The volume per atom of CdS (zinc blende) as a function of strain along [111] under uniaxial stress

The question here: at what strain along [111] under uniaxial stress does the volume per atom of CdS (zinc blende) reach 27.25 Å³, within 0.02 Å³? We answer it with RPBE calculations in ABINIT 10.8.3. Only the settings -0.75, 0, +0.75 and +1.5 % can actually be computed here.

At 0 %, the first result is 27.10 Å³. We are too low at the moment. Recall that stretching a crystal usually gives it more volume. Following that, we try +0.75 % next, which gives 27.19 Å³. From a linear estimate, the target should lie near +1.25 %. The closest setting available is +1.5 %, giving 27.29 Å³. There is no setting that meets the target. It lies between the results for +0.75 % and +1.5 %, and neither is close enough. We keep +1.5 % as the closest, with 27.29 Å³, and note that a linear interpolation gives about +1.20 % for 27.25 Å³.